# Finding the biaxial strain in the (001) plane at which Ta2VC3 (Immm) reaches a target mean nearest-neighbour distance

This section seeks the biaxial strain in the (001) plane that brings the mean nearest-neighbour distance of Ta2VC3 (Immm) to 2.1466 Å, within 0.0020 Å. The calculations are done with PBE in GPAW 26.7.0. Only the settings -2.4, -1.2, 0, +1.2 and +2.4 % were available for the runs.

First, 0 % is tried, giving 2.1776 Å.

It is known that stretching a crystal usually moves its atoms apart. With the present value too high, the next run therefore uses -2.4 %, which yields 2.1468 Å.

The search is complete after two runs, since -2.4 % gives 2.1468 Å, which meets the target.